Selecting from crystals of space group Cmc2_1 by minimum direct gap

Which of 11 crystals of space group Cmc2_1 has a minimum direct gap of 1.9 eV, within 0.2 eV? We calculate the minimum direct gap for one candidate at a time, with GLLB-SC in GPAW 26.7.0. All structures are first relaxed with r2SCAN. Only then do we compute the values.

For all candidates the mean atomic mass is known in advance. Here it is:

```
candidate,mean atomic mass (u)
Na2GeO3,28
BaZnF4,46
MgCd2Se3,81
Zn3Se2S,64
B3AsP2,28
TaZn2N3,59
Cs2S3,72
Cs2Se3,101
Zn2CdO3,49
AlB2N3,15
Cs2Te3,130
```

For crystals of space group Cmc2_1, earlier results link the two properties: when the mean atomic mass is higher, the minimum direct gap is mostly smaller. We choose candidates with this in mind. Cs2Te3 goes first. It gives 1.4 eV. We need a higher value, so we move to a lower mean atomic mass. Cs2Se3 has 101 u and gives 2.0 eV. This is the crystal we are looking for, so the search ends.